We determine the share of Y replaced by Lu at which the Debye temperature of Y2O3 (R-3c) reaches 443 K within 5 K, using PBEsol calculations in the unnamed plane-wave code. We considered exclusively the values 0, 25, 50, 75 and 100 %.

We start at 75 % and obtain 398 K. This is too low, and one run does not indicate the direction, so a second run at 50 % follows. It gives 420 K. A straight line through the last two runs reaches the target near 24 %. The nearest available setting, 25 %, gives 446 K. This lies within the tolerance of the target, so the search ends after three runs.